Identifying a candidate with the required longitudinal speed of sound among crystals that contain aluminium

Among 10 crystals that contain aluminium, one is sought whose longitudinal speed of sound equals 6.81 km/s to within 0.20 km/s. Calculations with LDA in CP2K are made for a single candidate at a time.

Each candidate's mean atomic mass is known beforehand and is given in the table below.

```json
[
  {"candidate": "AlBN2", "structure": "P3m1", "mean atomic mass (u)": 16.45},
  {"candidate": "Al2InSb3", "structure": "Imm2", "mean atomic mass (u)": 89.01},
  {"candidate": "Al4As3P", "structure": "P3m1", "mean atomic mass (u)": 45.46},
  {"candidate": "Al2TlP3", "structure": "I-4m2", "mean atomic mass (u)": 58.54},
  {"candidate": "Al2GaAs2P", "structure": "I-4m2", "mean atomic mass (u)": 50.75},
  {"candidate": "Al2SbAs", "structure": "Pmn2_1", "mean atomic mass (u)": 62.66},
  {"candidate": "ZnAl2SiAs4", "structure": "I-42m", "mean atomic mass (u)": 55.89},
  {"candidate": "Al3P2N", "structure": "Imm2", "mean atomic mass (u)": 26.15},
  {"candidate": "La3Al", "structure": "Cu3Au type", "mean atomic mass (u)": 110.93},
  {"candidate": "AlGa2Sb3", "structure": "P3m1", "mean atomic mass (u)": 88.62}
]
```

For crystals that contain aluminium, previous results indicate that the longitudinal speed of sound is mostly lower where the mean atomic mass is higher, and the search makes use of this.

A first calculation, for ZnAl2SiAs4, returns 5.63 km/s. With the value below the target, a candidate with a lower mean atomic mass is needed, and Al4As3P (45.46 u) gives 6.23 km/s. A straight line through the two most recent results gives an estimated mean atomic mass of 35.38 u for the target. Al3P2N, whose mean atomic mass of 26.15 u is the nearest available, gives 8.49 km/s. On the basis of the search rule and the values obtained, the required mean atomic mass lies between 26.15 u and 45.46 u. None of the candidates not yet calculated has a mean atomic mass in this interval, and the search therefore stops here. The nearest value obtained was 6.23 km/s, for Al4As3P.